**Finding one of the crystals that contain tungsten with the wanted density of states near the Fermi level**

Which of 11 crystals that contain tungsten has a density of states near the Fermi level of 1.11 states/eV per atom, within 0.02 states/eV per atom? To answer this, we calculated the density of states near the Fermi level of the candidates one at a time, with LDA (VWN) in FLEUR MaX-R8.1. All calculations start from structures that had previously been relaxed with PBEsol.

The following table lists the candidates together with their mean atomic mass, known in advance.

| candidate | mean atomic mass (u) |
|---|---|
| TaV2WC4 (C2/m) | 64 |
| ZrWN (P3m1) | 96 |
| W4N3 (I4/mmm) | 111 |
| TiNiCuW (P4mm) | 88 |
| Sr2CeWS6 (P4/mmm) | 69 |
| TiCuIrW (P4mm) | 122 |
| TiTaW2 (P4mm) | 149 |
| TaWGe4 (P4/mmm) | 109 |
| Ru2W3Mo (Amm2) | 142 |
| WMo3 (P2/m) | 118 |
| CuW (R-3m) | 124 |

Since earlier work on crystals that contain tungsten found that a higher mean atomic mass usually accompanies a higher density of states near the Fermi level, the candidates were chosen with this in mind.

1. The first candidate was TiCuIrW, whose density of states near the Fermi level came out as 0.80 states/eV per atom.
2. With the value below the target, we moved to Ru2W3Mo, whose mean atomic mass of 142 u is higher, and found 0.82 states/eV per atom.
3. That was lower than wanted, so the search continued with TiTaW2, which has a higher mean atomic mass at 149 u. Its result was 1.10 states/eV per atom.

The search therefore stopped with this crystal as the one being looked for.